For Al2GaSb3 (Imm2), the strain along [010] under uniaxial stress giving a uniaxial stress of 0.626 GPa within 0.100 GPa is located by calculations with MACE-MPA-0 in MACE 0.3.16. Runs can be performed at -2, -1, +1 and +2 %, and at no other setting.

At +2 %, the first run yields 1.331 GPa.

It is known that more stretching needs more tensile stress. As the value was too high, the search moved to -1 %, and the result was -0.705 GPa.

From a straight line through the two latest runs, the target lies at about +1.0 %. The nearest setting available is +1 %. It gives 0.678 GPa.

This lies within the tolerance of the target value, and the search ends here.